## The formation energy of crystals that contain zirconium: looking for a target value

The target is a formation energy of −3.030 eV/atom, within 0.090 eV/atom, among 10 crystals that contain zirconium. Calculations with PBEsol in VASP 6.6.1 were done for one candidate at a time. The table below lists the volume per atom of each candidate, taken from earlier calculations.

| candidate | structure | volume per atom (Å³) |
|---|---|---|
| ZrHfN2 | R3m | 14.7 |
| ZrNbSn2O6 | R3m | 14.0 |
| Sr3Zr2SnO9 | P4/mmm | 13.9 |
| ZrHf2TiSi4 | Pmmm | 16.4 |
| BaZrS3 | P6_3/mmc | 24.3 |
| LaZrN2 | R-3m | 14.2 |
| ZrHf3Pt4Ge4 | P-43m | 19.0 |
| ZrHfAsC | P3m1 | 15.8 |
| Sc2Zr4GaTe2 | Amm2 | 21.0 |
| Sr3ZrHf2O9 | Cmmm | 13.9 |

The choice of candidates was guided by earlier results for crystals that contain zirconium, in which a larger volume per atom is mostly accompanied by a higher formation energy.

First, LaZrN2 was calculated, and the result is −1.740 eV/atom. As this is too high, a crystal with a smaller volume per atom was needed, and Sr3Zr2SnO9, at 13.9 Å³, gives −3.018 eV/atom. This is within the tolerance, so this crystal is the one that was being looked for.